For FeNi (P4/mmm), the pressure is varied until the volume per atom is 10.71 Å³ within 0.03 Å³. Each run is an EAM calculation in LAMMPS 22 Jul 2025. Runs are possible only at 0, 3, 6 and 9 GPa.

The first run, at 0 GPa, gives 11.34 Å³.

Next run: 6 GPa, chosen because the value is too high and pressure lowers the volume per atom. It gives 10.90 Å³.

By a straight line through the last two points, the target lies at about 8.6 GPa. The run at 9 GPa, the closest setting available, gives 10.71 Å³.

The search ends with this run, as the result lies within the tolerance.